Which of these 12 crystals that contain mercury reaches a density of 7.454 g/cm³? A miss of up to 0.100 g/cm³ is allowed. We compute the density of one candidate after another, using PBEsol in the unnamed code.

The known values of mean atomic mass for the candidates are as follows.

```
candidate     structure  mean atomic mass (u)
Li4MgHg2Ge          R3m                    66
ZnCdHg4S6            Cm                    98
Li2HgSiSe4        I-42m                    70
Mg2ZnHgTe3S          Cm                    91
Cu2HgSiSe2S2       Fmm2                    72
ZnHg3Te2SeS          Cm                   129
MgCdHg3S5          Imm2                    90
AgHgAsS3             Cc                    80
HgSnPb2S4          P2/m                   108
Cd3HgTe2Se2        P3m1                   119
SrHgCl3             R3c                    79
GaAgHg2Te4        I-42m                   136
```

We use a rule from earlier results for crystals that contain mercury. A higher mean atomic mass usually comes with a higher density. This guides the choice. Li2HgSiSe4 comes first. Its density is 4.931 g/cm³. The result is below the target. We move to ZnHg3Te2SeS, with a higher mean atomic mass of 129 u. Its result is 7.441 g/cm³. This crystal meets the target of 7.454 g/cm³. The search is complete.